The aim here is to find the pressure at which the density of SrAs2O6 (P-31m) equals 5.19 g/cm³ to within 0.01 g/cm³. The calculations use LDA as implemented in VASP. Calculations are available only at 0, 2, 4 and 8 GPa.

The search starts at 0 GPa, where the result is 5.03 g/cm³.

So far the value is too low. It is known that pressure raises the density. The next run accordingly used 4 GPa and obtained 5.19 g/cm³. With this result inside the tolerance, the search is complete.